Picking, from crystals that contain silicon, a crystal with a chosen minimum direct gap

Suppose a minimum direct gap of 1.9 eV is required, within 0.1 eV. Which of 11 crystals that contain silicon provides it? We calculate candidates one at a time, using VASP 6.6.1 with AM05.

The mean nearest-neighbour distance of each candidate is known from earlier calculations and is listed in the table below.

| candidate | structure | mean nearest-neighbour distance (Å) |
|---|---|---|
| SiO2 | fluorite | 1.9679 |
| SiC | wurtzite | 1.8826 |
| SiGeN2O | Cm | 1.7025 |
| TiSiGe2O8 | Cmmm | 1.8451 |
| SiGe | Cm | 2.3836 |
| CaSiAs2 | I-42d | 2.4919 |
| Si3GeO8 | C2 | 1.6339 |
| ZrSiC2 | R3m | 1.9695 |
| SiO2 | I-42d | 1.6193 |
| SiSnC2 | P3m1 | 1.9743 |
| SiGe | Pmma | 2.3895 |

Earlier results for crystals that contain silicon show that those with a larger mean nearest-neighbour distance mostly have a smaller minimum direct gap. This guides the choice of the next candidate. Starting with SiO2 (I-42d), the calculation gives a minimum direct gap of 5.9 eV. Too high, then. Next is SiGe (Cm), whose mean nearest-neighbour distance of 2.3836 Å is larger, and it yields 1.0 eV. Too low, then. Next is SiSnC2, whose mean nearest-neighbour distance of 1.9743 Å is smaller, and it yields 1.8 eV. Since this crystal meets the target, the search is complete after three runs.